The aim is to find the biaxial strain in the (0001) plane that brings the volume per atom of MnFeBi2O6 (R3) to 11.418 Å³ with a tolerance of 0.030 Å³. Calculations are carried out at the PBEsol level in VASP. Runs are available exclusively at -3, -1.5, 0, +1.5 and +3 %, and no intermediate settings were examined.

Starting at 0 %, we obtain 11.682 Å³.

The result to date is too high. It is established that stretching a crystal usually gives it more volume, so the search continues with −1.5 %, for which a value of 11.553 Å³ is obtained.

A linear estimate based on the last two runs places the target near −3.1 %. The closest setting available is −3 %, which yields 11.413 Å³.

Agreement with 11.418 Å³ is thus achieved within the tolerance, concluding the search after three runs.